### Searching crystals of space group Pm that contain sulfur for a chosen band gap

Task: among 8 crystals of space group Pm that contain sulfur, find one whose band gap is 0.25 eV, within 0.02 eV. The band gap comes from PBEsol calculations in Quantum ESPRESSO, done one at a time. Relaxation of the structures was done earlier, using PBE+D3(BJ).

For each candidate, the mean atomic mass is already available:

```
candidate,mean atomic mass (u)
Li2H2SO,11
PdPtTe2S2,103
Mo4TeSe2S5,69
Pt4Te2Se3S3,114
PdPtTe2SeS,111
Mo4Se3S5,65
Mo4Te2Se3S3,81
Mo4Te2SeS5,73
```

Among crystals of space group Pm that contain sulfur, a higher mean atomic mass mostly goes with a smaller band gap, according to earlier results. The search uses this as a guide.

1. The first candidate is Li2H2SO. Its band gap comes out as 3.40 eV.
2. Too high. The search moves to a higher mean atomic mass and takes PdPtTe2S2 (103 u). Its result is 0.00 eV.
3. The result is below the target. A crystal with a lower mean atomic mass is next, Mo4Te2SeS5 at 73 u, and it gives 0.24 eV.

This crystal meets the target, which ends the search after three runs.